The mean nearest-neighbour distance is to be calculated with GFN1-xTB in tblite 0.8.0, one crystal at a time, until one of 12 crystals that contain antimony is found with a value of 2.485 Å, within 0.020 Å. The table gives the known mean atomic mass of all candidates.

```json
[
  {"candidate": "In6SbAs3P2", "structure": "P31m", "mean atomic mass (u)": 91.4},
  {"candidate": "B5SbAs3P", "structure": "R3m", "mean atomic mass (u)": 43.2},
  {"candidate": "In4SbAs2P", "structure": "P3m1", "mean atomic mass (u)": 95.2},
  {"candidate": "Ga2In2SbAs3", "structure": "P3m1", "mean atomic mass (u)": 89.5},
  {"candidate": "GaIn5SbP5", "structure": "Pmm2", "mean atomic mass (u)": 76.7},
  {"candidate": "Al8SbP7", "structure": "R3m", "mean atomic mass (u)": 34.7},
  {"candidate": "B4SbP3", "structure": "I-42m", "mean atomic mass (u)": 32.2},
  {"candidate": "Al5SbP4", "structure": "I-4", "mean atomic mass (u)": 38.1},
  {"candidate": "Al2Ga2SbAsP2", "structure": "P-4", "mean atomic mass (u)": 56.5},
  {"candidate": "Ga4SbAs3", "structure": "P-43m", "mean atomic mass (u)": 78.2},
  {"candidate": "Al5Ga2Sb2As5", "structure": "R3m", "mean atomic mass (u)": 63.7},
  {"candidate": "Ga8SbAsP6", "structure": "Cm", "mean atomic mass (u)": 58.8}
]
```

The choice of candidates is guided by a trend seen in earlier results for crystals that contain antimony: where the mean atomic mass is higher, the mean nearest-neighbour distance is mostly larger as well.

1. Candidate 1 is Al2Ga2SbAsP2, giving 2.424 Å.
2. Because the last result falls short of the target, Al5Ga2Sb2As5 is taken next for its higher mean atomic mass of 63.7 u. Its result is 2.462 Å.
3. The value is too low, so the search turns to a higher mean atomic mass: GaIn5SbP5, at 76.7 u, gives 2.562 Å.

The search is concluded at this step. Given the rule that guided it and the values obtained, the mean atomic mass sought lies between 63.7 u and 76.7 u. Among the candidates that have not been tried, there is none in this range. For comparison, the closest result was that of Al5Ga2Sb2As5, at 2.462 Å, after three runs in total.